### Searching crystals that contain tungsten for a target formation energy

Among 9 crystals that contain tungsten, we look for a formation energy of -0.28 eV/atom within 0.07 eV/atom. Candidates are run one after another with PBE in SIESTA.

From earlier calculations, the volume per atom of every candidate is already known:

| candidate | structure | volume per atom (Å³) |
|---|---|---|
| W2MoS9 | Cmmm | 28.149 |
| Ta5WN6 | C2/m | 10.820 |
| HfIr2WO8 | Pmmm | 11.585 |
| VWO5 | Amm2 | 12.772 |
| ZrWN2 | P-6m2 | 12.976 |
| HfWH2O6 | R-3 | 9.252 |
| NiIrW2 | Pmm2 | 14.421 |
| ZrHfW2Mo2 | Imm2 | 18.456 |
| NbCo6W | P-6m2 | 11.791 |

Earlier results for crystals that contain tungsten show that those with a larger volume per atom mostly have a higher formation energy. This guides the choice of candidates.

For W2MoS9, the first candidate, the result is -0.11 eV/atom. With the result too high, we turn to NiIrW2, which has a smaller volume per atom (14.421 Å³). Result: -0.13 eV/atom. The value lies above the target. Next is ZrWN2, whose volume per atom of 12.976 Å³ is smaller, and it gives -0.97 eV/atom. Of all the crystals tried in three runs, NiIrW2 came closest, at -0.13 eV/atom. The results and the rule guiding the search point to a volume per atom between 12.976 Å³ and 14.421 Å³ for the wanted crystal, yet no untried candidate lies in that window, so the search stops without a match.